Screening of crystals that contain aluminium for a target elastic constant C44

Among 17 crystals that contain aluminium, a crystal with an elastic constant C44 of 51.0 GPa within 4.0 GPa is sought. The elastic constant C44 is calculated for one candidate at a time, with PET-OMat-S in UPET. For each candidate, the formation energy has been obtained in earlier calculations. The values are as follows.

| candidate | structure | formation energy (eV/atom) |
|---|---|---|
| MgMn6AlGa2As3 | P-6m2 | -0.190 |
| Ti6AlNi | Pm-3 | -0.206 |
| Al2InSb3 | P3m1 | -0.118 |
| NbCrAlC | P6_3mc | -0.312 |
| TiAl | P4/mmm | -0.413 |
| GaAlN2 | P3m1 | -0.985 |
| Al4Ga3Sb5As2 | R3m | -0.174 |
| Al4NiCu3 | R3 | -0.298 |
| Nb2AlC | P6_3/mmc | -0.533 |
| Al6AsP2N3 | P31m | -0.647 |
| TiAl3Ni3Mo | R3m | -0.344 |
| NbAlWC | P-3m1 | -0.275 |
| AlGa5Sb6 | P31m | -0.138 |
| HfNbAlC | P-3m1 | -0.626 |
| Al2BSbAs2 | P3m1 | 0.083 |
| AlIn5As3P3 | P3m1 | -0.261 |
| Al3AsSe3 | R3m | -0.068 |

The choice is guided by earlier results for crystals that contain aluminium, in which a higher formation energy mostly came with a lower elastic constant C44. Calculation of the first candidate, Al2InSb3, yields 20.7 GPa. A lower formation energy is sought because the last value is too low. The candidate Al4NiCu3 (-0.298 eV/atom) is taken and gives 29.6 GPa. By linear estimate, the target corresponds to a formation energy of about -0.731 eV/atom. The next candidate is therefore Al6AsP2N3, whose formation energy is -0.647 eV/atom. It gives 50.8 GPa. This crystal is therefore the one sought, and the search ends after three runs.